Which of 10 crystals of four elements has an elastic constant C44 of 72.56 GPa, within 3.00 GPa? To find out, we calculate the elastic constant C44 with PET-OMat-S in UPET 0.3.1 for one candidate after another. Earlier calculations give the volume per atom for every candidate, as shown in the following table.

<table>
<tr><th>candidate</th><th>structure</th><th>volume per atom (Å³)</th></tr>
<tr><td>AlGa3Sb2As2</td><td>P3m1</td><td>26.987</td></tr>
<tr><td>Ga5Sb2As2P</td><td>R3m</td><td>25.663</td></tr>
<tr><td>HfPdRuSi2</td><td>I-4m2</td><td>15.570</td></tr>
<tr><td>Sr2MnFeO6</td><td>Fm-3m</td><td>11.911</td></tr>
<tr><td>Ce2AlFeO6</td><td>P4/mmm</td><td>11.375</td></tr>
<tr><td>Al3Ga3Sb5P</td><td>P3m1</td><td>28.605</td></tr>
<tr><td>Li4InAgPb2</td><td>R-3m</td><td>19.720</td></tr>
<tr><td>KAgMo2C2</td><td>P-6m2</td><td>15.532</td></tr>
<tr><td>Gd2AlCo2As</td><td>P4mm</td><td>19.212</td></tr>
<tr><td>ZrCr3CN3</td><td>P3m1</td><td>9.342</td></tr>
</table>

For crystals of four elements, earlier results suggest that a larger volume per atom usually comes with a lower elastic constant C44, and the search follows this.

1. We start with ZrCr3CN3. Its elastic constant C44 is 155.19 GPa.
2. The result lies above the target, so the search moves to a larger volume per atom. Gd2AlCo2As, at 19.212 Å³, gives 32.87 GPa.
3. A straight line through the two latest results meets the target at a volume per atom of about 16.009 Å³, so the next candidate is HfPdRuSi2, at 15.570 Å³. It yields 73.88 GPa.

That matches the target of 72.56 GPa, so this crystal is the one sought.